Screening crystals of two elements for a target density

Among 10 crystals of two elements, we seek one with a density of 6.9 g/cm³ ± 0.3 g/cm³, computing candidates in turn with BLYP+D3(BJ) using VASP. For guidance, the mean atomic mass of each candidate is listed:

```json
[
  {"candidate": "Mn3Si", "structure": "Fm-3m", "mean atomic mass (u)": 48},
  {"candidate": "MgO", "structure": "rock salt", "mean atomic mass (u)": 20},
  {"candidate": "MoS2", "structure": "R3m", "mean atomic mass (u)": 53},
  {"candidate": "CuO", "structure": "wurtzite", "mean atomic mass (u)": 40},
  {"candidate": "MgO", "structure": "zinc blende", "mean atomic mass (u)": 20},
  {"candidate": "TiC", "structure": "WC type", "mean atomic mass (u)": 30},
  {"candidate": "YbSi2", "structure": "P6/mmm", "mean atomic mass (u)": 76},
  {"candidate": "SrMg3", "structure": "Cu3Au type", "mean atomic mass (u)": 40},
  {"candidate": "CuPd", "structure": "CsCl type", "mean atomic mass (u)": 85},
  {"candidate": "W2C", "structure": "CdI2 type", "mean atomic mass (u)": 127}
]
```

Guided by earlier results, in which crystals of two elements with a higher mean atomic mass mostly show a higher density, the search proceeds accordingly.

The first candidate, MoS2, gives 5.2 g/cm³. The value is too low. CuPd, with a higher mean atomic mass (85 u), gives 10.8 g/cm³. Since the value lies above the target, we turn to YbSi2, whose mean atomic mass is lower at 76 u. It gives 7.1 g/cm³. The search stops here: this is the crystal sought.